Using VASP and SCAN, the effective electron mass of 12 crystals that contain zinc is calculated one candidate at a time until a value of 0.052 mₑ within 0.010 mₑ is found. The geometries used here were obtained from an earlier relaxation with PBE. Earlier calculations give the band gap of every candidate, as listed in the following table.

| candidate | band gap (eV) |
|---|---|
| Li2ZnSnS4 (Pmn2_1) | 2.2 |
| Li6ZnO4 (P4_2/nmc) | 4.1 |
| ZnSiN2 (Pna2_1) | 3.6 |
| Zn4TeSe3 (P-43m) | 1.4 |
| Mg8ZnCdO10 (C2/m) | 3.2 |
| Zn2Cd3HgTe6 (P3m1) | 0.4 |
| ZnSiN2 (P3m1) | 0.9 |
| ZnPbS2 (P3m1) | 1.1 |
| MgZnAl4O8 (F-43m) | 4.9 |
| LiZnN (P-43m) | 1.1 |
| ZnGeN2 (R-3m) | 1.0 |
| Li2ZnSnS4 (I-4) | 2.5 |

Among crystals that contain zinc, a larger band gap has mostly gone with a larger effective electron mass in earlier results. The choice of candidate is guided by this. The first candidate is ZnGeN2, with a calculated effective electron mass of 0.363 mₑ. With the result too high, Zn2Cd3HgTe6 is calculated next, as its band gap of 0.4 eV is smaller. The value obtained is 0.048 mₑ. This crystal is therefore the one sought, and the search ends after two runs.